I want to find which of 13 crystals of three elements has a minimum direct gap of 1.92 eV, within 0.05 eV. I calculate the minimum direct gap for one candidate at a time with HSE06@PBE in GPAW. All geometries come from an earlier relaxation with r2SCAN. I list the known mean atomic mass of every candidate here:

| candidate | structure | mean atomic mass (u) |
|---|---|---|
| K2TeBr6 | P4/mnc | 76.14 |
| HfSi3C4 | P3m1 | 38.85 |
| Y2Mg3Bi4 | P-43m | 120.74 |
| MgPbSe2 | R-3m | 97.36 |
| K4ZnBi2 | C222_1 | 91.39 |
| AlIn2P3 | P3m1 | 58.26 |
| Ge2PbTe3 | Immm | 122.54 |
| Cd4SeS3 | P-43m | 78.10 |
| AlIn2P3 | Imm2 | 58.26 |
| AlGa4Sb5 | Imm2 | 91.47 |
| Cd2SeS | I2_12_12_1 | 83.96 |
| ZnIn2Se4 | I-42m | 87.27 |
| K2GeBr6 | P4/mnc | 70.03 |

For crystals of three elements, earlier results suggest that when the mean atomic mass is higher, the minimum direct gap is mostly smaller. That guides my next pick. Candidate 1 is AlIn2P3 (Imm2). Result: 2.08 eV. The result is above the target, so I picked K2GeBr6, with a higher mean atomic mass of 70.03 u. Result: 1.91 eV. That matches 1.92 eV within tolerance, so I have my crystal.